**Finding among crystals of four elements a crystal with a target minimum direct gap**

The exercise asked which of 15 crystals of four elements had a minimum direct gap of 0.60 eV, within 0.10 eV. The minimum direct gap was calculated with r2SCAN in VASP, one candidate at a time. From earlier calculations, the formation energy was available for all candidates, as shown here.

| candidate | formation energy (eV/atom) |
|---|---|
| Ga4SbAsP2 (P-42m) | -0.3744 |
| CsLiMoS4 (F-43m) | -0.9694 |
| Mg2TaSb3O12 (Cmm2) | -2.3082 |
| Ca2ScNbO6 (P4/mmm) | -3.2910 |
| LiYSeO (P3m1) | -2.4247 |
| LiTi2AlO6 (Pmm2) | -2.9476 |
| ZrHfTi2O8 (Cm) | -3.5599 |
| ScNb2AlO8 (C222) | -3.2005 |
| ZnAg2SnS4 (Ama2) | -0.4714 |
| Mg3Zn2CdTe6 (P31m) | -0.7987 |
| SrCa3Zn2As4 (Amm2) | -1.0000 |
| CaHf2PbO6 (I-42m) | -3.2691 |
| SrMoSnO6 (P312) | -2.3501 |
| TiAlAgTe4 (I-4) | -0.4763 |
| ZrHfGe2O6 (P4/mmm) | -2.2611 |

The choice was guided by earlier results for crystals of four elements: among them, a higher formation energy mostly came with a smaller minimum direct gap.

Starting with LiTi2AlO6, we found a minimum direct gap of 3.41 eV.

The last value exceeded the target, so Ga4SbAsP2, with its higher formation energy of -0.3744 eV/atom, was calculated next, giving 0.62 eV.

This crystal fell within the tolerance, so the search was complete after two runs.